Screening crystals of space group R3m for a target effective electron mass

Among 9 crystals of space group R3m, which one has an effective electron mass equal to 0.321 mₑ, to within 0.040 mₑ? We answer this by calculating the effective electron mass of candidates in turn, using PW91 in VASP. The crystal structures had been relaxed beforehand with PBEsol.

For each candidate the band gap has been calculated before, and the values are listed in the table.

```
candidate    band gap (eV)
Ti2Pt2SiGe            0.89
Cd5Te4Se              0.46
ScAlN2                3.04
Cd5Te4S               0.36
Zr2AuRhSn2            0.93
Zr2CoAuSn2            0.85
Al2B2Sb2AsP           0.66
Al2CS                 0.87
BaTiO3                2.21
```

We are guided by earlier results for crystals of space group R3m: within this group, a larger band gap mostly goes with a larger effective electron mass. The first candidate is ScAlN2, whose effective electron mass comes out at 1.915 mₑ. The result is above the target. The next candidate should have a smaller band gap, and Al2B2Sb2AsP, at 0.66 eV, gives 0.325 mₑ. This is the crystal that meets the target of 0.321 mₑ, and we stop after two runs.